My goal was to find, among 8 crystals with the hcp structure, one whose c-axis phonon-limited resistivity at 300 K comes to 1.96 μΩ cm within 0.30 μΩ cm. I ran PBEsol calculations in the unnamed code for one candidate at a time. For each candidate, the Drude plasma energy is known from calculations done before:

```
candidate,Drude plasma energy (eV)
Ir,9.37
Ag,9.08
Au,8.82
Ca,3.18
K,4.23
Tc,8.32
Rh,8.47
Sc,3.95
```

Among crystals with the hcp structure, a higher Drude plasma energy has mostly gone with a lower c-axis phonon-limited resistivity at 300 K in earlier results. I let that steer which candidate to try. The first crystal I calculated was Sc, which gave 24.75 μΩ cm. Too high. Next I took Ag, whose Drude plasma energy is higher (9.08 eV), and got 1.90 μΩ cm. So this is the crystal I was looking for, and I stopped after two runs.